**Search over share of Si replaced by Ge for a target bulk modulus of Si5SnC6 (Cm)**

Which share of Si replaced by Ge gives Si5SnC6 (Cm) a bulk modulus of 167.3 GPa, within 1.0 GPa? Runs with PET-OMAD-S in UPET 0.3.1 settle it. You can run the calculation at 0, 20, 60, 80 and 100 %, but at no other setting.

We start at 0 % and obtain 196.5 GPa. Since the first run, at an extreme setting, came out too high, the search can only move in one direction. 60 % is next and yields 177.9 GPa.

A straight line through the last two runs reaches the target near 94 %. The nearest available setting is 100 %, which gives 167.5 GPa. The result is close enough to 167.3 GPa, and the search ends here.